The aim is to find which of 11 crystals of space group Cm has a mean nearest-neighbour distance of 2.603 Å, within 0.030 Å. The mean nearest-neighbour distance is calculated with PBEsol in SIESTA 5.4.2, one candidate at a time.

The table below gives the known mean atomic mass of every candidate.

| candidate | mean atomic mass (u) |
|---|---|
| HfNbAs4 | 95.18 |
| Si2Ge4Sn3C | 71.48 |
| AlGa4As2P3 | 54.86 |
| ZrHfTi2O8 | 41.12 |
| Mg2SiGeO6 | 24.53 |
| In3Cu5O4 | 60.52 |
| NbVWS8 | 53.11 |
| Ge2Sb2Te5 | 114.09 |
| TaNbO5 | 50.55 |
| Al2In3As2P3 | 64.12 |
| Si2Ge3Sn5 | 86.76 |

Among crystals of space group Cm, a higher mean atomic mass has mostly gone together with a larger mean nearest-neighbour distance in earlier results, and the search uses this as a guide.

The first candidate is Al2In3As2P3, and its mean nearest-neighbour distance comes out as 2.452 Å. To raise the value toward the target, we move to a higher mean atomic mass with Si2Ge3Sn5, whose mean atomic mass is 86.76 u. Its result is 2.555 Å. Joining the last two results with a straight line points to a mean atomic mass of about 97.31 u. Among those still untried, HfNbAs4 (95.18 u) is nearest, and its result is 2.636 Å. The closest that any computed crystal came was 2.636 Å, for HfNbAs4. The earlier results and the search rule suggest that a crystal meeting the target of 2.603 Å would have a mean atomic mass between 86.76 u and 95.18 u. As no untried candidate lies between these two values, the search ends at this point with no crystal found.